The goal: among 12 crystals of three elements, find a band gap of 4.00 eV. Within 0.20 eV is fine. The band gap comes from LDA, run in GPAW, candidate by candidate. Before these runs, the structures had already been relaxed, using PBEsol.

Here's the mean atomic mass of each candidate. That part is known already.

| candidate | mean atomic mass (u) |
|---|---|
| GaInAs2 (F-43m) | 83.6 |
| Ga3SbN4 (P3m1) | 48.4 |
| Li3NbO8 (I-42m) | 20.1 |
| Zn3CdS4 (P-43m) | 54.6 |
| Nb2CN (P4/nmm) | 53.0 |
| GaIn2P3 (P3m1) | 65.4 |
| Al2AsP (Pmc2_1) | 40.0 |
| KNa2N9 (C2/m) | 17.6 |
| ScInO3 (R3m) | 41.6 |
| AgAuSn3 (C2) | 132.2 |
| SiGeO4 (Imm2) | 27.5 |
| NiAuPd2 (P3m1) | 117.1 |

For crystals of three elements, a higher mean atomic mass mostly goes with a smaller band gap. That is what earlier results show. So it guides our choice. For Li3NbO8, the band gap is 2.35 eV. That's our starting point. The value is too low, so we move to a lower mean atomic mass. We take KNa2N9 (17.6 u) and get 3.98 eV. So this is the crystal we were looking for.